This example shows how to search for the biaxial strain in the (010) plane that brings the in-plane stress of LaCuTeS (P2_1/c) to 1.7 GPa, within 0.2 GPa. Each run is an r2SCAN calculation in VASP. Runs are possible at -1.5, -0.75, +0.75 and +1.5 %, and at no other settings in between or beyond these.

At +0.75 %, the first run comes out at 0.8 GPa.

With the value currently too low, we can use the fact that more stretching needs more tensile stress. This points us to +1.5 %, which gives 1.6 GPa. This lies within the tolerance, so the search is finished after two runs.